### Search among crystals that contain tin for a target electronic permittivity

The aim is to find, among 13 crystals that contain tin, one with an electronic permittivity of 5.258 within 0.200. Candidates are calculated one at a time with PBEsol in VASP. Earlier calculations give the band gap of each candidate, listed below.

| candidate | band gap (eV) |
|---|---|
| Si3SnO8 (Fmm2) | 3.47 |
| CaTi2SnO6 (P4mm) | 1.08 |
| CaSnF6 (Fm-3m) | 5.56 |
| SnPbO3 (P4mm) | 1.20 |
| SnSiO4 (I4_1/a) | 2.07 |
| CaHf2SnO6 (P4/mmm) | 2.79 |
| HfGeSn2O8 (P2/m) | 1.49 |
| BaNaNbSnO6 (F-43m) | 3.37 |
| K4SnS4 (P-43m) | 1.90 |
| Sn3PbF8 (Pm-3m) | 3.16 |
| SrSnO3 (Imma) | 1.86 |
| SiSn3O8 (R-3) | 1.28 |
| SiSn2C3 (Cmc2_1) | 2.24 |

For crystals that contain tin, previous results indicate that the electronic permittivity is mostly lower where the band gap is larger. Candidates are chosen accordingly.

1. The search begins with SnSiO4. Its electronic permittivity is calculated as 4.472.
2. The value lies below the target. The next candidate has a smaller band gap: HfGeSn2O8, at 1.49 eV, which gives 4.606.
3. Since the result is too low, CaTi2SnO6 is chosen next for its smaller band gap of 1.08 eV. The result is 6.190.
4. A straight line through the last two results puts the target at a band gap of about 1.32 eV. Of the candidates left, SiSn3O8 comes nearest (1.28 eV), and it gives 5.256.

This crystal is the one sought, and the search ends here.